To identify which of 14 crystals that contain calcium reaches a mean nearest-neighbour distance of 2.5440 Å, within 0.0400 Å, the candidates are calculated in turn with WC in SIESTA. For every candidate, the mean atomic mass is already available, as listed below.

```
candidate,mean atomic mass (u)
CaF2 (Pnma),26.02
Ca2Mn3O8 (C2/m),28.69
CaZnAg (C2/m),71.11
Ca2LaSiP (P4mm),55.62
Ca2Cl3F (Pmn2_1),34.25
Ca3In (Fm-3m),58.76
BaCa3Cl4F4 (I4mm),39.61
Ca2ZrSnO6 (P4/mmm),38.61
BaCaCu2O4 (Amm2),46.06
Ca4ClF7 (Pm),27.40
Rb2CaH4 (I4/mmm),30.72
CaMn2Bi2 (P-3m1),113.58
CaIn2C2 (P2/m),58.75
Ca3SiSe (P3m1),45.46
```

The choice is guided by earlier results for crystals that contain calcium, in which those with a higher mean atomic mass mostly have a larger mean nearest-neighbour distance. The search starts with Ca3In, giving 3.4277 Å. Too high a value is obtained, so the search moves to a lower mean atomic mass. For CaF2, with 26.02 u, the result is 2.2979 Å. The last two results, joined by a straight line, suggest a mean atomic mass of about 33.15 u. Among those left, Ca2Cl3F (34.25 u) is closest, and it gives 2.5382 Å. The target is met by this crystal, so no further candidates are examined.